### Searching crystals that contain aluminium for a wanted formation energy

Which of 8 crystals that contain aluminium has a formation energy of −2.1835 eV/atom, within 0.1000 eV/atom? We calculate the formation energy for one candidate at a time with PBEsol in Quantum ESPRESSO 7.5.

The volume per atom of every candidate is already known from earlier calculations. The table below collects these values.

```
candidate    structure  volume per atom (Å³)
AlCuO2            P3m1                  10.9
Al2Ga2Sb3As       Fmm2                  27.2
Ti3TaAl8          Imm2                  15.6
Al3SbAsP          P3m1                  24.0
Al5CuO8           Pmna                   9.3
Al2GaBSb4         Pmm2                  25.9
AlRuBi2O6          R-3                  11.5
SrCa3Al6O13        R3m                  15.1
```

The choice is guided by earlier results for crystals that contain aluminium: those whose volume per atom is larger mostly have a formation energy that is higher.

Starting with Al2GaBSb4, the calculation gives 0.1197 eV/atom.

That is too high, so we turn to a crystal with a smaller volume per atom: AlRuBi2O6, whose volume per atom is 11.5 Å³. It gives −1.5404 eV/atom.

The last result is too high, which points to a crystal with a smaller volume per atom. For Al5CuO8, with 9.3 Å³, we get −2.6878 eV/atom.

From a linear estimate based on the last two results, the target lies at a volume per atom of about 10.3 Å³. Among those left, AlCuO2 is nearest (10.9 Å³) and gives −1.6468 eV/atom.

The search ended without a match. Going by the results so far and the rule that guided the search, the wanted crystal should have a volume per atom between 9.3 Å³ and 10.9 Å³, but none of the untried candidates falls in that range. The closest result was that of Al5CuO8, at −2.6878 eV/atom.